This search looked for a crystal among 11 crystals that contain tin whose bulk modulus was 209.06 GPa to within 7.00 GPa. Each candidate was calculated separately with MACE-MPA-0+D3(BJ) in MACE.

Earlier calculations had already given mean nearest-neighbour distance for every candidate. These values are listed below.

\begin{tabular}{lr}
\hline
candidate & mean nearest-neighbour distance (Å) \\
\hline
KLaSn2O6 (P4/mmm) & 2.194 \\
Si4SnC5 (I-4m2) & 1.920 \\
Sn3Se5S (Cm) & 2.671 \\
Sr6GeSnO2 (Pmma) & 2.718 \\
ZnSn7O8 (I4mm) & 2.198 \\
Si2SnCO8 (C2) & 1.565 \\
SiSn3S8 (C2/m) & 2.432 \\
SnPbO3 (Cmcm) & 2.176 \\
BaSrZrSnO6 (P4/mmm) & 2.241 \\
Si2GeSnO8 (Immm) & 1.833 \\
Si3Ge2SnN8 (Pm) & 1.776 \\
\hline
\end{tabular}

Earlier results for crystals that contain tin showed that those with a larger mean nearest-neighbour distance mostly had a lower bulk modulus. This guided the choice of candidates. For the first candidate, Si2GeSnO8, the calculated bulk modulus was 246.18 GPa. The result was above the target, so the next candidate had a larger mean nearest-neighbour distance. This was Si4SnC5 (1.920 Å), which gave 206.81 GPa. Its result lay close enough to the target of 209.06 GPa, so this was the crystal that was looked for.